# SiC (wurtzite): setting the volume per atom by pressure

This section looks for the pressure that brings the volume per atom of SiC (wurtzite) to 10.13 Å³ within 0.04 Å³. Each run is a PBEsol calculation in the unnamed code. You can pick from -2, -1, 0, 0.9, 2.1, 4.5, 9, 22.5 and 30 GPa, and no other settings are possible for the runs.

We start at 0 GPa and get 10.34 Å³. The result so far is too high. Since pressure lowers the volume per atom, the next run uses 2.1 GPa, which gives 10.25 Å³.

Drawing a straight line through the last two results, the target lies near 4.90 GPa. The nearest available setting, 4.5 GPa, gives 10.14 Å³. This value is close enough to the target, and we stop after three runs.